## Screening films with (100) faces that contain phosphorus by ionisation energy

The task is to identify which of 13 films with (100) faces that contain phosphorus has an ionisation energy within 0.080 eV of 5.312 eV, calculating the ionisation energy with PBEsol in Quantum ESPRESSO for one candidate at a time. The candidates and their mean nearest-neighbour distances, as obtained in earlier calculations, are as follows.

| candidate | crystal structure | film | mean nearest-neighbour distance (Å) |
|---|---|---|---|
| BaLiGaP2(100) | I-4m2 | 7.9 Å | 2.490 |
| Ba2Sr2P2O(100) | I4/mmm | 4.8 Å | 2.749 |
| CsTlP2S6(100) | Imm2 | 14.2 Å | 2.285 |
| Ga3AsP2(100) | I-4m2 | 3.9 Å | 2.305 |
| Ga2PN(100) | Pmn2_1 | 5.2 Å | 1.999 |
| Al6SbAsP4(100) | – | 8 Å, Sb at the surface | 2.363 |
| NaLaCd4P4(100) | P2/m | 14.0 Å | 2.631 |
| In5Sb3P2(100) | Imm2 | 6.6 Å | 2.626 |
| Al2GaAsP2(100) | Imm2 | 11.7 Å | 2.359 |
| Hf4P4C(100) | I4/mmm | 4.5 Å | 2.352 |
| LiMnPO4(100) | I-4 | 9.7 Å | 1.658 |
| Ga5As3P2(100) | Imm2 | 5.9 Å | 2.378 |
| LiZnPS4(100) | I-4 | 5.7 Å | 2.110 |

Earlier results for films with (100) faces that contain phosphorus show that those with a larger mean nearest-neighbour distance mostly have a lower ionisation energy. This guides the choice of candidates. First, Ga5As3P2(100) is calculated. Its ionisation energy is 5.151 eV. That is too low, so a crystal with a smaller mean nearest-neighbour distance comes next: Hf4P4C(100), with a mean nearest-neighbour distance of 2.352 Å. It gives 4.385 eV. Contrary to the rule of thumb, Hf4P4C(100) lies further from the target than the previous candidate. The mean nearest-neighbour distance evidently does not decide the outcome alone, and the search goes on. Since the value is below the target, the next candidate has a smaller mean nearest-neighbour distance: Ga2PN(100) at 1.999 Å, giving 5.634 eV. Joining the last two results by a straight line gives a mean nearest-neighbour distance of roughly 2.090 Å. Among those left, LiZnPS4(100) is nearest at 2.110 Å. It yields 6.315 eV. The result for LiZnPS4(100) departs from the expected trend, which shows that the mean nearest-neighbour distance is only a rough guide. The search proceeds. To bring the value down, Ga3AsP2(100) is chosen for its larger mean nearest-neighbour distance of 2.305 Å. It yields 5.306 eV. This crystal fits the requirement within the tolerance, which completes the search after five runs.